At which pressure does the lattice parameter a of In2NiSn (P3m1) reach 3.3860 Å, within 0.0080 Å? We answer this with MACE-MPA-0 calculations in MACE. We can run calculations at 0, 2, 4 and 8 GPa, and at no other settings.

At 0 GPa, the starting point, the result is 3.4362 Å. So far the value is too high. Since pressure usually shortens the lattice parameters, the next run moves to the side that this points to, with 2 GPa, and gives 3.3846 Å. This is close enough to the target of 3.3860 Å, within the tolerance, and the search ends after two runs. By interpolation between the runs, 3.3860 Å itself corresponds to about 1.95 GPa.